There are 10 candidates, all point defects in crystals that contain germanium. The goal is a maximum gap near the Fermi level of 2.0 eV, with a tolerance of 0.1 eV. Calculations use r2SCAN in the unnamed code, one crystal at a time.

Each candidate has a distance to the site's neighbours from earlier calculations. These are listed below.

| candidate | crystal structure | defect | mean distance to neighbours (Å) |
|---|---|---|---|
| Si7Ge4Sn | Cm | Sb-doped, cell of 24 atoms | 2.642 |
| CaHgGeSe3 | P-6 | Ga-doped, cell of 36 atoms | 2.306 |
| GeN2 | Pa-3 | F-doped, cell of 24 atoms | 2.024 |
| Si3Ge | P-4m2 | P-doped, cell of 32 atoms | 2.344 |
| Si15Ge | Cm | In-doped, cell of 48 atoms | 2.573 |
| MgGeN2 | Pna2_1 | In-doped, cell of 32 atoms | 2.108 |
| Ge2SnTe2Se | Cm | In-doped, cell of 24 atoms | 3.103 |
| Ag2GeS3 | Cmc2_1 | Sn-doped, cell of 36 atoms | 2.422 |
| Si2Ge3Sn | I-4m2 | P-doped, +1% biaxial strain in the (001) plane, cell of 30 atoms | 2.486 |
| GeO2 | Pbcn | B-doped, cell of 24 atoms | 1.873 |

The choice is guided by earlier results for point defects in crystals that contain germanium. There, a larger distance to the site's neighbours usually means a smaller maximum gap near the Fermi level. First up: P-doped Si3Ge, with a calculated maximum gap near the Fermi level of 0.6 eV. Too low. B-doped GeO2, with a smaller distance to the site's neighbours of 1.873 Å, comes next. It yields 2.0 eV. This crystal fits the requirement. No further candidates are needed.